Among 11 crystals with the hcp structure, which one has a maximum zone-centre phonon frequency without LO shift of 177.56 cm⁻¹ (within 6.00 cm⁻¹)? We compute candidates singly with r2SCAN in VASP.

Earlier calculations give the mean nearest-neighbour distance of each candidate, as the following table lists.

```
candidate	mean nearest-neighbour distance (Å)
Mn	2.449
Ti	2.874
Pt	2.738
Pd	2.741
W	2.759
Tl	3.447
Pb	3.509
Sc	3.230
Tm	3.586
Rh	2.679
Au	2.887
```

We let earlier results guide the choice: for crystals with the hcp structure, the maximum zone-centre phonon frequency without LO shift is mostly lower where the mean nearest-neighbour distance is larger. The search begins with Tl and obtains 82.61 cm⁻¹. The value lies below the target, so the next candidate has a smaller mean nearest-neighbour distance: Au at 2.887 Å, giving 134.37 cm⁻¹. That is too low, so we take a crystal with a smaller mean nearest-neighbour distance: Rh, with 2.679 Å. It gives 245.39 cm⁻¹. A straight line through the last two results places the target at a mean nearest-neighbour distance of about 2.806 Å. Among the remaining candidates, W comes nearest, with 2.759 Å, and gives 216.46 cm⁻¹. A linear estimate from the last two results suggests a mean nearest-neighbour distance of roughly 2.867 Å. The closest remaining candidate is Ti (2.874 Å), which yields 172.23 cm⁻¹. That matches the target 177.56 cm⁻¹ within the tolerance, and the search stops at this crystal after five runs.